### Determination of the strain along [0001] under uniaxial stress at which CoPdSeO (R3m) attains a prescribed transverse strain

The strain along [0001] under uniaxial stress at which the transverse strain of CoPdSeO (R3m) attains -0.726 %, to within 0.080 %, is to be determined. For this purpose, calculations are carried out with PBEsol using SIESTA. The settings open to calculation are restricted to -1.5, -0.75, +0.75 and +1.5 %.

A value of -0.361 % results from the first run, at +0.75 %.

The value obtained so far is too high. Since a crystal that is stretched in one direction usually shrinks across it, the next run is made at +1.5 %, which gives -0.714 %.

With this result the target of -0.726 % is reached within the tolerance, and the search is ended.